One candidate at a time, r2SCAN+D3(BJ) runs in VASP 6.6.1 look for a crystal among 11 crystals that contain gallium with an effective electron mass of 0.228 mₑ, within 0.006 mₑ.

The table lists the band gap of each candidate, as known from earlier calculations.

```
candidate    structure  band gap (eV)
Ga2Se5            C2/m          1.412
AlGa4SbAs4       I-4m2          0.890
Ga3InSe4            Cm          1.157
Ga5In3Se6S2       P3m1          1.220
Ga3InSe3S         P3m1          1.120
GaIn3Se2S2          Pm          1.066
Ga4Te2SeS           Cm          0.887
GaInS3        P6_3/mmc          0.428
AlGa2BP4          Pmm2          1.218
GaIn3S4             Pm          1.315
GaTlS2            P3m1          0.775
```

Among crystals that contain gallium, those whose band gap is larger have mostly shown a larger effective electron mass in earlier results. The search uses this as a guide. AlGa4SbAs4 comes first. Its effective electron mass is 0.065 mₑ. Since the result falls short of the target, the next candidate is chosen with a larger band gap. This is Ga2Se5, with a band gap of 1.412 eV, and its calculation yields 0.231 mₑ. This crystal is the one the search was looking for.